**Locating a target Young's modulus among crystals that contain cadmium**

The aim was to find which of 10 crystals that contain cadmium has a Young's modulus of 41.7 GPa to within 4.0 GPa. Candidates were calculated one after another with MACE at the MACE-MPA-0 level. Values of the volume per atom are available from earlier calculations for all candidates and are collected in the following table.

<table>
<tr><th>candidate</th><th>structure</th><th>volume per atom (Å³)</th></tr>
<tr><td>LaCd2Ge2</td><td>P-3m1</td><td>25.62</td></tr>
<tr><td>Cd2GeSnAsP3</td><td>Pc</td><td>25.82</td></tr>
<tr><td>CdCu2SnSe2S2</td><td>Fmm2</td><td>23.46</td></tr>
<tr><td>ZnCdCu2O4</td><td>Cm</td><td>13.09</td></tr>
<tr><td>CdCu2Sn</td><td>P-6m2</td><td>19.23</td></tr>
<tr><td>Cd2Bi2O7</td><td>Fd-3m</td><td>14.54</td></tr>
<tr><td>CdCo7O8</td><td>P3m1</td><td>12.88</td></tr>
<tr><td>HfCd2SnO6</td><td>P4/m</td><td>12.86</td></tr>
<tr><td>BaCdSn2O6</td><td>R3</td><td>15.02</td></tr>
<tr><td>Cd6SeS5</td><td>Cm</td><td>26.93</td></tr>
</table>

The choice of the next candidate was based on earlier results for crystals that contain cadmium, according to which a larger volume per atom is mostly accompanied by a lower Young's modulus. The first candidate was LaCd2Ge2, for which a Young's modulus of 70.7 GPa was obtained. A crystal with a larger volume per atom was required, since the result was too high. For Cd6SeS5, with 26.93 Å³, the calculation yielded 39.9 GPa. With this value, the crystal sought was found, and no further candidates were examined.